The question is at which pressure the mean nearest-neighbour distance of Nb5CN4 (P-6m2) reaches 2.222 Å, within 0.001 Å. Calculations with MACE-MPA-0 in MACE answer it. No runs can be made at settings other than 0, 3, 6 and 12 GPa.

The search starts at 3 GPa. The result is 2.227 Å. Status: the value is too high. Known relation: pressure usually brings the atoms closer together. Next setting: 12 GPa. Result: 2.211 Å.

The last two results define a straight line. It meets the target near 5.8 GPa. The next run is at 6 GPa, the nearest available setting, and gives 2.221 Å. This value is within the tolerance around the target of 2.222 Å. The search is complete after three runs.